The question was which of 11 crystals that contain nitrogen would give a formation energy of −1.140 eV/atom, with a tolerance of 0.070 eV/atom. Candidates were calculated one after the other with LDA in Quantum ESPRESSO. The table below gives the mean nearest-neighbour distance for each candidate, taken from calculations made earlier.

| candidate | structure | mean nearest-neighbour distance (Å) |
|---|---|---|
| Y2ScGaN4 | R3m | 2.27 |
| ScAlIn2N4 | Cmmm | 2.16 |
| ZrN | rock salt | 2.26 |
| In3BN4 | Cm | 1.83 |
| YScGaInN4 | P2/m | 2.25 |
| Zr4HfCN4 | R-3m | 2.26 |
| Y5P2N3 | R-3m | 2.51 |
| BN | WC type | 1.79 |
| Hf4CN3 | Pm-3m | 2.25 |
| BN | zinc blende | 1.55 |
| Zr2Mo3N5 | R-3m | 2.16 |

We used a trend seen in earlier results for crystals that contain nitrogen: a larger mean nearest-neighbour distance mostly went with a lower formation energy. The first candidate was BN (WC type), whose formation energy came out at 0.935 eV/atom. Because the last result was too high, Y5P2N3, with a larger mean nearest-neighbour distance of 2.51 Å, was calculated next and gave −1.805 eV/atom. The last two results, joined by a straight line, suggested a mean nearest-neighbour distance of about 2.34 Å. The next run was therefore for Y2ScGaN4, at 2.27 Å, and gave −1.628 eV/atom. That was too low, so a crystal with a smaller mean nearest-neighbour distance came next: ScAlIn2N4, whose mean nearest-neighbour distance was 2.16 Å. It gave −0.853 eV/atom. Since the value was too high, the next candidate had a larger mean nearest-neighbour distance. This was YScGaInN4, with a mean nearest-neighbour distance of 2.25 Å, and it gave −1.083 eV/atom. This was the crystal in question, found after five runs.